I search 10 crystals that contain indium for an elastic constant C13 of 34.51 GPa, within 3.00 GPa, calculating each candidate in turn with PET-OMat-S in UPET. For each candidate, the volume per atom from earlier calculations is:

| candidate | structure | volume per atom (Å³) |
|---|---|---|
| Sc2InN3 | P-3m1 | 12.02 |
| Li4ZnIn2Co | R3m | 15.95 |
| GaInAs2 | P3m1 | 26.77 |
| Ga2In2As3N | R3m | 23.12 |
| In2Ni3Pd | P-6m2 | 16.57 |
| GaIn5N6 | P31m | 15.28 |
| Y3Sc3InN7 | R3m | 13.09 |
| In3Ag5Au4 | P3m1 | 18.99 |
| Sc4AlIn2N7 | R3m | 11.52 |
| InB6Sb7 | R3m | 20.57 |

Earlier results for crystals that contain indium show that those with a larger volume per atom mostly have a smaller value of elastic constant C13. I use this to choose the next candidate.

The search begins with GaInAs2. Its elastic constant C13 is 21.77 GPa.

That is too low, so I take a crystal with a smaller volume per atom next: Ga2In2As3N, whose volume per atom is 23.12 Å³. It gives 35.51 GPa.

That matches the target of 34.51 GPa within the tolerance, and I stop after two runs.